The goal is a volume per atom of 16.68 Å³, within 0.02 Å³, for Zr5Al2C3 (R-3m), and the setting we vary is the biaxial strain in the (0001) plane. All runs use PET-MAD-S 1.6 in UPET. Only the settings -1, -0.5, 0, +0.5 and +1 % are available for runs, so the search is limited to these.

The first run, at -1 %, gives 16.33 Å³. Our current value is too low. Physics points the way here: stretching a crystal usually gives it more volume. Following that, we moved to 0 % and obtained 16.57 Å³. The linear estimate from the last two runs is about +0.46 %. The closest setting we can use is +0.5 %, which yields 16.69 Å³. The result is within the tolerance, which completes the search after three runs.

Here is the full list of runs from this page, kept in the order we ran them.

```
strain (%)  volume per atom (Å³)
-1                         16.33
0                          16.57
0.5                        16.69
```